Question: which of 10 crystals of two elements reaches a minimum direct gap of 2.6 eV, within 0.2 eV? I answer it one calculation at a time, with SCAN in GPAW 26.7.0. The structures were relaxed beforehand with PBEsol. The mean atomic mass is known in advance for all candidates:

| candidate | structure | mean atomic mass (u) |
|---|---|---|
| AlN | rock salt | 20 |
| NaS | P6_3/mmc | 28 |
| MgS3 | P-42_1m | 30 |
| Si3Sn | Fmm2 | 51 |
| PbS | rock salt | 120 |
| GeTe | R3m | 100 |
| SiO2 | P6_222 | 20 |
| Ge3N4 | P6_3/m | 39 |
| SiO2 | Cc | 20 |
| RuO2 | fluorite | 44 |

Previous results for crystals of two elements link mean atomic mass and minimum direct gap. Those with a higher mean atomic mass mostly have a smaller minimum direct gap, and I choose on that basis.

GeTe comes first. It gives 0.4 eV.

Below target. The next choice is Si3Sn, with a lower mean atomic mass of 51 u, giving 0.5 eV.

Too low a result was obtained, and the next candidate, AlN, was picked for its lower mean atomic mass of 20 u. Its result is 6.4 eV.

A straight line through the last two results puts the target at a mean atomic mass of about 40 u. Of those left, Ge3N4 comes nearest, at 39 u. It gives 2.5 eV.

That is the crystal sought. I needed four runs to find it.